We want the biaxial strain in the (0001) plane at which SiGe2Sn (P3m1) has a density of 4.78 g/cm³. A deviation of up to 0.02 g/cm³ is acceptable. The calculations use PBE in GPAW 26.7.0. Only the settings -2, -1, 0, +1 and +2 % are available for the calculations.

Start with a run at 0 %. This gives 4.70 g/cm³. We have a value that is too low. It is known that stretching a crystal usually lowers its density. That points the search toward −2 %. With −2 % we obtain 4.85 g/cm³. A straight line through the last two runs reaches the target at about −1.1 %. The nearest available setting is −1 %. It gives 4.77 g/cm³. The value matches the target within the tolerance. The search is complete after three runs.

The table below lists all runs described above. They appear in the order in which they were made.

\begin{tabular}{lr}
\hline
strain (\%) & density (g/cm³) \\
\hline
0 & 4.70 \\
-2 & 4.85 \\
-1 & 4.77 \\
\hline
\end{tabular}